# Worked exercise: screening crystals of space group I-42m that contain silicon for a given density

Using PET-OMat-S in UPET, we calculated the density of one candidate at a time, looking among 10 crystals of space group I-42m that contain silicon for a value of 5.98 g/cm³ within 0.10 g/cm³. Before any runs were made, the mean atomic mass of every candidate was available, and the table listed it.

| candidate | mean atomic mass (u) |
|---|---|
| Al4SiSN2 | 24.51 |
| CdCu2SiTe4 | 97.25 |
| MgCu2SiSe4 | 61.92 |
| ZnCu2SiTe4 | 91.37 |
| CdCu2SiS4 | 49.48 |
| Si7Ge | 33.65 |
| BeAl2SiP4 | 26.87 |
| Li2FeSiO4 | 20.23 |
| MgCu2SiS4 | 38.47 |
| Cu2HgSiTe4 | 108.27 |

Earlier data on crystals of space group I-42m that contain silicon showed a higher mean atomic mass mostly paired with a higher density. The next candidate was chosen with this in mind.

We began with ZnCu2SiTe4 and obtained 5.57 g/cm³. The value lay below the target, so the search moved to a higher mean atomic mass. For CdCu2SiTe4, with 97.25 u, the calculation gave 5.63 g/cm³. Since the value was below the target, the search moved to a higher mean atomic mass with Cu2HgSiTe4, at 108.27 u, which gave 6.25 g/cm³. The search was closed after three runs. Based on what had been computed and on the rule that steered the choice of candidates, a mean atomic mass between 97.25 u and 108.27 u was expected for the wanted crystal. No untried candidate fell between those bounds. The result nearest to the goal was 6.25 g/cm³, obtained for Cu2HgSiTe4.